Adjusting the biaxial strain in the (0001) plane to set the density of CoCuAg (P3m1)

We sought the biaxial strain in the (0001) plane at which CoCuAg (P3m1) had a density of 10.43 g/cm³, within 0.03 g/cm³, and answered the question with PBEsol in VASP. No settings other than -4.5, -3, -1.5 and 0 % could be used for the runs.

Starting at −3 %, the calculation gave 10.22 g/cm³. The value obtained so far was too low. Since stretching a crystal usually lowers its density, the next run used −4.5 %, which gave 10.43 g/cm³. It fell within the tolerance, so the search stopped at this point.